The band gap of Mg2Zn2SeS3 (P3m1) as a function of biaxial strain in the (10-10) plane

The aim here is to find the biaxial strain in the (10-10) plane that gives Mg2Zn2SeS3 (P3m1) a band gap of 2.00 eV, within 0.01 eV. I ran the calculations with revPBE+SOC in GPAW 26.7.0. The geometries were relaxed with PBEsol in a separate step before I ran these calculations. The available settings are 0, +0.8, +1.6 and +2.4 %. No runs are possible between or beyond these values.

I started at +2.4 %, which gave 1.83 eV. Starting from the extreme setting gave a result below the target, so there was only one direction left to go. I moved to +1.6 %, and the result was 1.92 eV.

A straight line through the last two runs reaches the target at about +0.89 %. The nearest setting available is +0.8 %, and it gave 2.00 eV. Since this lies within the tolerance, no further runs were needed. The search took three runs in total.